Tuning the density of ZnCdSeS (P3m1) through the pressure

The target is a density of 5.555 g/cm³ for ZnCdSeS (P3m1). A deviation of up to 0.020 g/cm³ is acceptable. We change the pressure and calculate with PBEsol in VASP. Keep in mind that only a few settings are available. They are 0, 2, 4 and 6 GPa.

The first run is at 0 GPa. It gives 5.105 g/cm³.

The current value is too low. Here the physics helps, since pressure raises the density. The next setting is therefore 2 GPa. It gives 5.267 g/cm³.

Let us use a straight line through the last two results. It suggests about 5.6 GPa. The closest setting we can run is 6 GPa. The result there is 5.550 g/cm³.

This is within the tolerance. So the search stops here.